The aim of this part was to find the share of S replaced by Se at which the lattice parameter a of CaS (rock salt) reached 5.635 Å, within 0.010 Å. To answer this, calculations were run with PBEsol in Quantum ESPRESSO. The only settings at which runs could be carried out were 0, 25, 50, 75 and 100 %.

The first setting tried was 50 %, and the result was 5.754 Å.

The value was above the target. Since one run could not show the direction, a second run was made at 100 %, which gave 5.868 Å.

The direction was wrong. A run on the other side, at 0 %, gave 5.632 Å.

This result was close enough to the target of 5.635 Å, and the search was stopped after three runs.

The table below gives every run that was made, in the order in which it was done.

| share replaced (%) | a (Å) |
|---|---|
| 50 | 5.754 |
| 100 | 5.868 |
| 0 | 5.632 |